For PbTe (CsCl type), the pressure is changed until the volume per atom is 29.51 Å³, within 0.10 Å³. All runs are done with HSE06 in the unnamed plane-wave code. Only the values 0, 1.5, 3 and 4.5 GPa can be sampled in the calculations.

A first run at 0 GPa yields 31.26 Å³.

The value so far is too high. We know that pressure lowers the volume per atom. The next run therefore used 3 GPa. It gave 29.45 Å³.

This meets the target of 29.51 Å³ within the tolerance. The search ends.